**Finding a given mean nearest-neighbour distance within crystals that contain copper**

Among 9 crystals that contain copper, one with a mean nearest-neighbour distance of 2.60 Å, within 0.01 Å, is sought. Each candidate gets a separate r2SCAN calculation in VASP.

Known mean atomic masses of the candidates:

```
candidate	structure	mean atomic mass (u)
Hf2Cu	I4/mmm	140.2
Cu2GeTe3	Imm2	97.1
Mg3CuO4	Pm-3m	25.1
ZnCdCu4Ge2Se8	Amm2	75.6
CaCuP	P6_3/mmc	44.9
AlCuSe2	I-42d	62.1
In2Ni3Cu3	Pmm2	74.5
Cu2HgSiTe4	Ama2	108.3
CoNi2Cu3Sn2	Pm	75.5
```

For crystals that contain copper, earlier results show mean atomic mass and mean nearest-neighbour distance mostly rising together. A higher mean atomic mass therefore points to a larger mean nearest-neighbour distance.

First calculated is Cu2GeTe3: 2.57 Å. This is too low, so the next candidate has a higher mean atomic mass: Cu2HgSiTe4, at 108.3 u. It gives 2.60 Å. The search ends here. This crystal meets the target of 2.60 Å.